The task is to find the pressure that gives Si5Ge2Sn3 (R3m) a lattice parameter c of 51.272 Å. The result may differ from the target by 0.050 Å. Each run uses GFN1-xTB in tblite. The only settings that can be computed are 0, 1.5, 3 and 6 GPa.

At 0 GPa, the first run gives 51.780 Å. The last value was too high. It is known that pressure usually shortens the lattice parameters. We therefore try 1.5 GPa. With this setting the result is 51.479 Å. A straight line through the two latest runs suggests about 2.5 GPa. The run is made at 3 GPa, the closest available setting. It gives 51.242 Å. The result falls inside the tolerance. The search is complete.